## The strain along [010] under uniaxial stress that gives Ti6CN5 (P2/m) a chosen uniaxial stress

The task is to find a strain along [010] under uniaxial stress for Ti6CN5 (P2/m). At that strain along [010] under uniaxial stress, the uniaxial stress should be −7.2 GPa, within 1.0 GPa. Calculations with r2SCAN in VASP answer this. The settings at which a calculation may be performed are restricted to -3, -1.5, +1.5 and +3 %.

The first run is at +3 %. It gives 13.4 GPa. So far the result was too high. It is known that more stretching needs more tensile stress. That pointed to −1.5 % as the next setting. The run gave −7.2 GPa. The target is −7.2 GPa, and this is within the tolerance. We stop here.